### Search for a prescribed longitudinal speed of sound among crystals of space group P4/mmm that contain selenium

Among 12 crystals of space group P4/mmm that contain selenium, we seek one with a longitudinal speed of sound of 4.72 km/s ± 0.05 km/s, computing candidates in turn with PBE using VASP 6.6.1.

The mean nearest-neighbour distance of each candidate is known from earlier calculations, as listed below.

\begin{tabular}{lr}
\hline
candidate & mean nearest-neighbour distance (Å) \\
\hline
Zn2TeSe & 2.784 \\
AlSnAsSe & 2.831 \\
Ca2ZnCdSe4 & 2.897 \\
CdSnSeS & 2.851 \\
LiPSe2 & 2.598 \\
K4SeS & 3.276 \\
MgZnSe2 & 2.720 \\
GeSnSeS & 2.867 \\
Ge2SeS & 2.778 \\
CdPbSe2 & 2.997 \\
MgSnSe2 & 2.913 \\
Cd2SeS & 2.815 \\
\hline
\end{tabular}

Among crystals of space group P4/mmm that contain selenium, a larger mean nearest-neighbour distance has mostly gone with a lower longitudinal speed of sound in earlier results, and this guides the search. First, GeSnSeS is calculated: 4.35 km/s. The value is too low. MgZnSe2, with a smaller mean nearest-neighbour distance (2.720 Å), gives 4.72 km/s. MgZnSe2 satisfies the target of 4.72 km/s, giving 4.72 km/s.